At which strain along [001] under uniaxial stress does the uniaxial stress of PtMo (Pmma) reach 2.14 GPa, within 0.40 GPa? This section answers the question with LAK calculations in VASP. Calculations are available at -1, -0.5, +0.5 and +1 % and at no other settings.

The first run, at -0.5 %, gives -2.00 GPa. We know that more stretching needs more tensile stress. With the current value too low, this points to +1 % as the next setting, which gives 3.87 GPa. From the last two runs, a linear estimate gives about +0.56 %. The run at +0.5 %, the nearest setting available, yields 1.96 GPa. With this result close enough to 2.14 GPa, the search ends after three runs.